Candidates from films with (001) faces that contain molybdenum with a required density of states near the Fermi level

The question here is which of 13 films with (001) faces that contain molybdenum has a density of states near the Fermi level of 1.137 states/eV per atom, within 0.030 states/eV per atom. The density of states near the Fermi level is calculated one candidate at a time with PBE in GPAW 26.7.0.

Earlier calculations provide the mean nearest-neighbour distance for every candidate, as summarised below.

| candidate | crystal structure | film | mean nearest-neighbour distance (Å) |
|---|---|---|---|
| W2Mo3(001) | – | 8 Å, W at the surface | 2.66 |
| NbMoC2(001) | – | 9 Å, Mo at the surface | 2.14 |
| WMo(001) | P2_1/m | 15.6 Å | 2.66 |
| HfWMoSi6(001) | – | 10 Å, Hf at the surface | 2.56 |
| W3Mo4(001) | C2/m | 5.2 Å | 2.57 |
| MoAs(001) | – | 10 Å, Mo at the surface | 2.50 |
| MoSiGe(001) | Cmcm | 4.6 Å | 2.55 |
| NbMo2As3(001) | – | 10 Å, Nb at the surface | 2.52 |
| TaMo2As3(001) | – | 10 Å, Ta at the surface | 2.52 |
| W5Mo2(001) | C2/m | 5.3 Å | 2.58 |
| MoGe(001) | P2_13 | 5.0 Å | 2.50 |
| Nb3Mo2C5(001) | – | 11 Å, Mo at the surface | 2.16 |
| NbWMo(001) | Cmcm | 4.6 Å | 2.64 |

Earlier results for films with (001) faces that contain molybdenum show that those with a larger mean nearest-neighbour distance mostly have a higher density of states near the Fermi level. This guides the choice of the next candidate.

1. We start with MoGe(001), which gives 0.523 states/eV per atom.
2. To bring the value up, we go to a larger mean nearest-neighbour distance. The candidate W2Mo3(001), at 2.66 Å, gives 1.349 states/eV per atom.
3. Following a straight line through the last two results, the target should lie near a mean nearest-neighbour distance of 2.62 Å. The closest remaining candidate, NbWMo(001) at 2.64 Å, gives 1.139 states/eV per atom.

This crystal is the one sought, and the search ends with three runs in total.